Finding the share of Se replaced by Te at which InCuSeS (P1) reaches a given volume per atom

The task is to determine at which share of Se replaced by Te the volume per atom of InCuSeS (P1) comes to 24.8 Å³ within 0.1 Å³. Each run is a PBEsol calculation in the unnamed plane-wave code. The setting cannot be varied freely here, because results can be obtained at 0, 25, 50, 75 and 100 % and at no other values.

At 75 %, the starting point, the result is 24.2 Å³.

The result falls short of the target. To learn which way to go, we add a run at 100 %, which yields 24.8 Å³.

The result lies within the tolerance, and the search for 24.8 Å³ is complete after two runs.